## Selecting from crystals of space group P2/m by Young's modulus

This section describes a search among 16 crystals of space group P2/m for a Young's modulus of 133.0 GPa, within a tolerance of 10.0 GPa. Each candidate was calculated in turn with PET-OMat-S as implemented in UPET. Below, the candidates are listed together with their volume per atom from earlier calculations.

```
candidate	volume per atom (Å³)
Co4NiCu2Ir	11.70
TiTa2VGe4	17.41
TaFeS2O2	15.30
TaNb2C3	11.36
CoPd2Pt	14.46
ZrNb7N8	11.21
Fe2NiPt	12.71
Zr3HfCu2	19.24
Hf4Si3Ge	18.12
Ti4Si3Ge	15.11
Zr4Si3Ge	18.64
YSc7N8	11.94
W3MoSi8	13.65
Al3In3Ni2	18.07
SrYbMg4Sb4	28.74
Co4NiCu2Ru	11.57
```

The choice is guided by earlier results for crystals of space group P2/m: those with a larger volume per atom mostly have a lower Young's modulus.

For the first candidate, Co4NiCu2Ru, the calculation yields a Young's modulus of 202.0 GPa. Too high a value calls for a larger volume per atom. The next candidate is CoPd2Pt, at 14.46 Å³, and it gives 184.4 GPa. Since the result is too high, we moved to a larger volume per atom and calculated TaFeS2O2 (15.30 Å³), obtaining 126.5 GPa. This crystal satisfies the target of 133.0 GPa, which ends the search.